# Matching a target degree of spin polarisation near the Fermi level within crystals that contain ruthenium

I look for a degree of spin polarisation near the Fermi level of 20 %, within 2 %, among 8 crystals that contain ruthenium. Each candidate is calculated separately with AM05 in VASP 6.6.1. I relaxed all crystal structures with PBEsol before these calculations.

Each candidate with its known mean atomic mass:

```
candidate         mean atomic mass (u)
Ba2SrRuS6 (R-3)                   65.6
Ba2SrRuSe6 (R-3)                  93.7
CoNiRu2 (P3m1)                    79.9
Sr2TiRuO6 (I4/m)                  42.0
Ni7Ru (Fm-3m)                     64.0
Ba2SrRuO6 (R-3)                   55.9
CoRu (Pm)                         80.0
HfRuPb2O6 (I4mm)                  79.0
```

Among crystals that contain ruthenium, a higher mean atomic mass has mostly gone with a lower degree of spin polarisation near the Fermi level in earlier results. This guides my choice.

First candidate: CoRu. Result: 10 %. Below target. The next choice is HfRuPb2O6, with a lower mean atomic mass of 79.0 u, giving 71 %. That is above the target. Next is CoNiRu2, with a higher mean atomic mass of 79.9 u. Result: 19 %. That is the crystal sought. I needed three runs to find it.